The search looks among 10 crystals of space group P3m1 that contain nitrogen for one with a density of 4.25 g/cm³, within 0.10 g/cm³. Candidates are calculated one by one with rev-vdW-DF2 in VASP 6.6.1.

For each candidate, the mean atomic mass is known in advance:

| candidate | mean atomic mass (u) |
|---|---|
| Al2In2AsN3 | 50.1 |
| Ga2BSbN2 | 50.0 |
| ScB2N3 | 18.1 |
| AlInBN3 | 32.4 |
| GaH2N | 21.4 |
| Al2B2AsN3 | 24.1 |
| CdSiNCl | 47.5 |
| Sb4IN | 104.7 |
| FeSnN2 | 50.6 |
| YAlBN3 | 28.1 |

The choice among crystals of space group P3m1 that contain nitrogen is guided by earlier results. Within crystals of space group P3m1 that contain nitrogen, a higher mean atomic mass mostly comes with a higher density.

1. The first candidate is AlInBN3, with a density of 5.24 g/cm³.
2. The target lies below this value, so GaH2N, at a lower mean atomic mass of 21.4 u, is calculated next: 3.41 g/cm³.
3. A linear estimate from the last two results gives a mean atomic mass of about 26.4 u. Of the remaining candidates, YAlBN3 (28.1 u) is closest. It yields 4.38 g/cm³.
4. A straight line through the last two points suggests a mean atomic mass of about 27.2 u, so Al2B2AsN3, with 24.1 u, is next. It gives 3.82 g/cm³.

Expected range for the mean atomic mass: 24.1 u to 28.1 u, from the results so far and the search rule. Target: 4.25 g/cm³. No untried candidate falls inside this range. Nearest computed value: 4.38 g/cm³, for YAlBN3.